### Matching a set minimum direct gap: survey of crystals with the half-Heusler structure that contain oxygen

Which of 10 crystals with the half-Heusler structure that contain oxygen has a minimum direct gap of 3.195 eV, within 0.080 eV? Candidates are calculated one by one, using r2SCAN in VASP. The candidates and their known mean atomic masses are listed below.

| candidate | mean atomic mass (u) |
|---|---|
| ZrSO | 46.4 |
| KLiO | 20.7 |
| CeTeO | 94.6 |
| CsRbO | 78.1 |
| ZrTeO | 78.3 |
| CeSeO | 78.4 |
| YOF | 41.3 |
| CeSO | 62.7 |
| KNaO | 26.0 |
| ZrSeO | 62.1 |

In crystals with the half-Heusler structure that contain oxygen, earlier calculations show the minimum direct gap tending to be smaller when the mean atomic mass is higher. Candidates are chosen with this in mind. The first calculation, for KNaO, yields 2.577 eV. The value falls short of the target. We therefore moved to KLiO, whose mean atomic mass is lower at 20.7 u, and obtained 3.172 eV. This crystal meets the requirement, and no further candidates need checking.